### A search of crystals of three elements for a chosen minimum direct gap

The question is which of 14 crystals of three elements has a minimum direct gap of 3.5 eV, within 0.3 eV. The minimum direct gap is calculated with evGW@r2SCAN in VASP, one candidate at a time. Before these calculations, each structure was relaxed with r2SCAN.

For each candidate, the table gives the mean atomic mass, which is known in advance.

```
candidate         mean atomic mass (u)
ZnSnP2 (P-4m2)                    61.5
Ti3GeO8 (Pmmm)                    28.7
ZnGeO3 (R-3)                      37.2
LaNbS4 (I4_1/a)                   60.0
Hf3SnO8 (P2)                      65.2
AlIn2N3 (Imm2)                    49.8
Ga3InAs4 (P-43m)                  78.0
Sn2PbTe3 (P-3m1)                 137.9
WSnO5 (C2)                        54.6
ZnHgSe2 (Pmn2_1)                 106.0
RbReO4 (I4_1/a)                   55.9
Ca3V2O8 (C2/m)                    26.9
GeSn3O8 (Pmmm)                    46.4
AlB2N3 (Imm2)                     15.1
```

The choice is guided by earlier results for crystals of three elements, in which the minimum direct gap mostly falls as the mean atomic mass rises.

The first candidate is ZnGeO3, with a calculated minimum direct gap of 5.7 eV. To bring the result down, a crystal with a higher mean atomic mass is needed, and ZnSnP2, with a mean atomic mass of 61.5 u, gives 1.5 eV. The last two results, taken on a straight line, point to a mean atomic mass of about 49.9 u, so AlIn2N3 is chosen, whose mean atomic mass of 49.8 u is closest among those left. It gives 1.6 eV. That is too low, so a crystal with a lower mean atomic mass is chosen next: GeSn3O8, whose mean atomic mass is 46.4 u. It gives 3.4 eV. This meets the target of 3.5 eV within the tolerance, so this crystal is the match, after four runs.